The question is which shear strain between [001] and [110] gives BaTiO3 (cubic perovskite) a minimum direct gap of 2.106 eV, within 0.010 eV. It is answered by calculations with r2SCAN, carried out in GPAW. Calculations are available only at the following settings: 0, +1.8, +3.6 and +5.4 %.

A first calculation at +5.4 % gives 2.007 eV. With the first value too low at an end of the available range, all remaining settings lie on one side of it. Next comes +1.8 %, at which the result is 2.197 eV. A linear estimate from the last two runs puts the target at about +3.5 %. The closest setting available is +3.6 %, and it gives 2.104 eV. As this falls within the tolerance, the search is complete.